I want to know at which share of Li replaced by Cs the bulk modulus of LiBr (rock salt) comes to 19 GPa, within 1 GPa. To find out, I run PBEsol calculations in Quantum ESPRESSO. I can only run the calculation at the following settings: 0, 25, 75 and 100 %.

At 0 % the calculation gives 29 GPa. My first run used a setting at the end of the range, and its value came out too high. Only settings on one side remain, so I try 25 % next, which gives 19 GPa. That meets the tolerance, and the search is complete.